This page follows a search among 14 point defects in crystals that contain caesium for a change in volume per atom of 1.40 %, within 0.30 %. Each candidate gets its own SevenNet-0 calculation in SevenNet. We start from the distance to the site's neighbours of each candidate, which earlier calculations provide. These values appear in the table below.

| candidate | crystal structure | defect | mean distance to neighbours (Å) |
|---|---|---|---|
| CsLaS2 | R-3m | As-doped, cell of 28 atoms | 3.06 |
| Cs4AgAu3O4 | Fmm2 | Co-doped, cell of 36 atoms | 1.80 |
| CsCdF3 | cubic perovskite | Ba-doped, cell of 40 atoms | 3.00 |
| Cs2SnCl6 | Fm-3m | Ba-doped, cell of 36 atoms | 3.54 |
| Cs2ClF | R-3m | Sr-doped, −1.2% biaxial strain in the (0001) plane, cell of 28 atoms | 2.73 |
| CsGaRe2O6 | P4/mmm | 16.7% N | 1.90 |
| CsPH2O4 | P2_1/m | Ge-doped, cell of 32 atoms | 1.77 |
| CsHSO4 | P2_1/c | F-doped, cell of 28 atoms | 1.72 |
| Cs3AlF6 | Fm-3m | H-doped, cell of 40 atoms | 1.76 |
| Cs2TeCl6 | Fm-3m | Ba-doped, cell of 36 atoms | 3.53 |
| Cs2PtBr6 | Fm-3m | In-doped, cell of 36 atoms | 2.72 |
| CsCl | rock salt | Rb-doped, cell of 32 atoms | 3.36 |
| Cs2ZnBr4 | Pnma | Te-doped, cell of 28 atoms | 2.57 |
| Cs3Sb2Br9 | P-3m1 | 25% Mg | 2.76 |

Earlier results for point defects in crystals that contain caesium show that those with a larger distance to the site's neighbours mostly have a smaller change in volume per atom. We use this to guide the choice.

We begin with Ba-doped CsCdF3 and obtain a change in volume per atom of -0.50 %.

This is too low, so we move to a crystal with a smaller distance to the site's neighbours: Te-doped Cs2ZnBr4, with 2.57 Å. It gives 2.01 %.

A straight line through the last two results puts the target at a distance to the site's neighbours of about 2.67 Å. Of the crystals left, In-doped Cs2PtBr6 comes nearest, with 2.72 Å. It gives 1.30 %.

So this crystal is the one we look for, found after three runs.